# Finding the pressure that gives KAsO3 (Fd-3m) the density we want

Here we're looking for the pressure that gives KAsO3 (Fd-3m) a density of 4.65 g/cm³, within 0.02 g/cm³. The calculations are done with PBE in Quantum ESPRESSO. We can only run it at 0, 4, 8, 12 and 16 GPa, so those are the settings to pick from.

The first run, at 0 GPa, gives 4.20 g/cm³.

We know that pressure raises the density. With the current value too low, the sensible next step is 8 GPa, and that gives 4.46 g/cm³.

A straight line through the last two runs hits the target at about 13.8 GPa. The nearest setting we can use is 12 GPa, which gives 4.56 g/cm³.

A linear estimate based on the last two runs says about 15.6 GPa. The nearest setting we have is 16 GPa, giving 4.66 g/cm³.

That's within the tolerance of the target, so we can stop here.